Here is our question. At which thickness of a film with (001) faces does the mean nearest-neighbour distance of LiAlO2 (P4_12_12) reach 1.758 Å, within 0.002 Å? We answer it with PBEsol calculations in VASP 6.6.1. Keep in mind that only a few settings are available. They are 4.7, 6.3, 7.8 and 9.4 Å.

At 4.7 Å, the first calculation yields 1.736 Å.

A result that is too low at the outermost setting leaves only one direction open. The subsequent run therefore used 7.8 Å, for which the value was 1.759 Å.

This value lies within the tolerance. The search ends after two runs.